The task is to find the share of Br replaced by I that brings the lattice parameter c of BeBr2 (Ibam) to 5.623 Å, within 0.020 Å. Each run is a calculation with r2SCAN+D3(BJ) in the unnamed code. Runs are possible only at the settings 0, 25, 50, 75 and 100 %.

We begin at 75 %. The result is 5.887 Å.

We are above the target. To find the direction, we make a second run at 25 %. It yields 5.634 Å.

The tolerance is met. The search took two runs.